## Search among films that contain aluminium for a target ionisation energy

The aim was to find which of 11 films that contain aluminium had an ionisation energy of 6.853 eV, within 0.100 eV. The ionisation energy was calculated for one candidate at a time with RPBE in SIESTA. The structures used here came from an earlier relaxation with PBEsol. The candidates, with their band gap from earlier calculations, were as follows.

| candidate | crystal structure | film | band gap (eV) |
|---|---|---|---|
| AlIn2Cu3O6(100) | C2/m | 10.1 Å | 0.382 |
| AlIn3P4(11-20) | P3m1 | 8.1 Å | 1.902 |
| Sc2AlN3(010) | C2/c | 13.9 Å | 0.479 |
| Y2AlInN4(11-20) | P3m1 | 5.4 Å | 1.040 |
| AlGaO3(11-20) | R3c | 9.8 Å | 2.351 |
| LiAlO2(001) | P4_12_12 | 7.8 Å | 3.922 |
| Al5AsP2N2(11-20) | R3m | 5.4 Å | 0.555 |
| Al2O3(10-11) | R-3c | 7.9 Å | 3.802 |
| AlIn2AsP2(11-20) | P3m1 | 4.1 Å | 1.983 |
| AlInSbP(11-20) | R3m | 8.4 Å | 0.961 |
| Al3As2P(100) | I-4m2 | 9.9 Å | 0.801 |

Among films that contain aluminium, earlier results had shown that the ionisation energy was mostly higher where the band gap was larger. The candidates were picked with this in mind.

The search began with Al5AsP2N2(11-20), which gave 4.936 eV.

Too low, so the search moved to a larger band gap, choosing AlIn2AsP2(11-20) at 1.983 eV. It gave 5.340 eV.

The value was below the target. A larger band gap was needed, and Al2O3(10-11), at 3.802 eV, gave 7.174 eV.

The value was above the target. A smaller band gap was needed, and AlGaO3(11-20), at 2.351 eV, gave 6.885 eV.

Its result matched 6.853 eV within the tolerance, which made it the crystal looked for.